## Selecting from point defects in crystals that contain silicon by substitution energy

The substitution energy is to be −2.85 eV, within 0.10 eV, for one of 12 point defects in crystals that contain silicon. Candidates are calculated singly with PBE, using CP2K. We begin with the distance to the site's neighbours of each candidate, known from earlier calculations.

```
candidate   crystal structure                      defect  mean distance to neighbours (Å)
Si4Ge3C                  Amm2   S-doped, cell of 32 atoms                             2.70
SiGe2C                  P-4m2  In-doped, cell of 32 atoms                             2.52
Si3Ge3N8                   Pm  Ga-doped, cell of 28 atoms                             1.90
TiSiC2                   P3m1  Al-doped, cell of 36 atoms                             2.01
Si2GeSn                   R3m  Sb-doped, cell of 28 atoms                             2.64
Al2Ga2SiO8               C2/m  Ge-doped, cell of 26 atoms                             1.92
TaWSi4                   C2/m  Ti-doped, cell of 36 atoms                             2.66
SiO2                 P4_2/mnm  Al-doped, cell of 48 atoms                             1.87
Si                    diamond  Ga-doped, cell of 32 atoms                             2.41
SiSn                     P3m1  As-doped, cell of 24 atoms                             2.60
ZrHfSi2S2                P4mm  Ti-doped, cell of 24 atoms                             2.70
HfSiO4                  F-43m  Ag-doped, cell of 24 atoms                             1.98
```

For point defects in crystals that contain silicon, earlier results show the substitution energy is mostly lower where the distance to the site's neighbours is larger. That points the way.

1. The first candidate is Al-doped TiSiC2. Its substitution energy comes out at 1.44 eV.
2. Since the value exceeds the target, we choose a larger distance to the site's neighbours: In-doped SiGe2C (2.52 Å), which gives 1.74 eV.
3. Against expectation, In-doped SiGe2C moved away from the target. The distance to the site's neighbours is therefore not decisive on its own. The search continues. Since the value exceeds the target, we choose a larger distance to the site's neighbours: S-doped Si4Ge3C (2.70 Å), which gives −2.87 eV.

We have found the crystal matching −2.85 eV, after three runs.